### Finding the biaxial strain in the (001) plane that sets the mean nearest-neighbour distance of Zn3CdO4 (Cm)

We look for the biaxial strain in the (001) plane that brings the mean nearest-neighbour distance of Zn3CdO4 (Cm) to 2.034 Å. A deviation of 0.001 Å is allowed. The method is PET-OMat-S, in UPET 0.3.1. Runs are possible only at 0, +1.2, +2.4 and +3.6 %.

The first run is at 0 %. It gives 2.026 Å. The value so far is too low. We know that stretching a crystal usually moves its atoms apart. So the next setting is +1.2 %. It gives 2.034 Å. This is within the tolerance of the target value. We stop here after two runs.